## Determination of the strain along [100] under uniaxial stress at which ZrSi2N4 (Pm) attains a target volume per atom

For ZrSi2N4 (Pm), the strain along [100] under uniaxial stress giving a volume per atom of 12.04 Å³, with a tolerance of 0.01 Å³, was searched for. The calculations were carried out at the PET-OMAD-S level using UPET 0.3.1. The accessible settings are restricted to -2, -1, 0, +1 and +2 %, and no runs are possible at any other value.

The first run, at 0 %, gave 12.10 Å³. So far the result is too high. It is known that stretching a crystal usually gives it more volume. Accordingly, -1 % is chosen as the next setting, and 12.04 Å³ is obtained. This lies within the tolerance, and the search is ended.